Crystal selection by volume per atom among crystals of four elements

Objective: identify which of 10 crystals of four elements has a volume per atom of 25.040 Å³, within 0.500 Å³. The volume per atom is calculated for one candidate at a time with PET-OMAD-S in UPET 0.3.1. Candidates and their known mean atomic mass:

```
candidate	mean atomic mass (u)
InBSbN (P3m1)	65.3
AlIn3Sb2As2 (C2)	95.6
Zr2Ag2Si3Ge (P-4m2)	69.4
ScTaGe2S6 (Fm-3m)	56.4
AlAg2Pt2As (P4mm)	118.0
HfTiVN3 (P-3m1)	53.2
Al3Ga2InN6 (P3m1)	34.9
GaTlAsP (P3m1)	95.0
GaCuTeS (I2_12_12_1)	73.2
Ga2InCuO4 (P-6m2)	47.7
```

The choice is guided by earlier results for crystals of four elements: in these, the volume per atom is mostly larger where the mean atomic mass is higher. Starting with InBSbN, the calculation yields a volume per atom of 17.039 Å³. Below target. Selecting a higher mean atomic mass: AlIn3Sb2As2, mean atomic mass 95.6 u, result 29.753 Å³. The value is too high. GaCuTeS, with its lower mean atomic mass of 73.2 u, is calculated next and yields 22.302 Å³. The value is too low. GaTlAsP, with its higher mean atomic mass of 95.0 u, is calculated next and yields 24.873 Å³. This crystal is the one sought, and the search ends.